The density of Ta3SiC2 (P6_3/mmc) as a function of biaxial strain in the (0001) plane

For Ta3SiC2 (P6_3/mmc), we seek the biaxial strain in the (0001) plane that brings the density to 13.19 g/cm³, allowing a deviation of 0.01 g/cm³. The values come from unnamed-code calculations with PBEsol. Calculations are available at -1.5, -1, -0.5 and 0 % and at no other settings.

The first run, at -1 %, gives 13.13 g/cm³.

It is known that stretching a crystal usually lowers its density. Given a value that is too low, the search turns to -1.5 %, where the result is 13.19 g/cm³.

With this result inside the tolerance, the search stops here, having taken two runs.